The goal is a density of 12.505 g/cm³, with a tolerance of 0.200 g/cm³. We go through 11 crystals that contain hafnium one at a time and calculate the density with OFR2 in VASP. The mean atomic mass of each candidate is already known and appears in the table below.

| candidate | structure | mean atomic mass (u) |
|---|---|---|
| Hf4PdPt3Ge4 | P-43m | 141.34 |
| Hf2TiMoN2 | Amm2 | 88.14 |
| ZrHf2N | Cmmm | 115.55 |
| Hf2TiN | Cmmm | 104.71 |
| HfPb2 | Cmcm | 197.63 |
| Hf2TiNbN2 | Amm2 | 87.63 |
| Hf4CN3 | I4/mmm | 96.00 |
| Hf2AlC | R-3m | 98.99 |
| ZrHfTi2N4 | Pmm2 | 52.68 |
| Hf2Al3Ni | R-3m | 82.77 |
| HfMoSi | Ima2 | 100.84 |

The search draws on earlier results for crystals that contain hafnium, which show that a higher mean atomic mass mostly comes with a higher density.

The first candidate is HfPb2, with a density of 13.456 g/cm³. Too high, so we turn to Hf4PdPt3Ge4, whose mean atomic mass of 141.34 u is lower. It gives 12.454 g/cm³. With this result, the crystal matches the target, and the search finishes.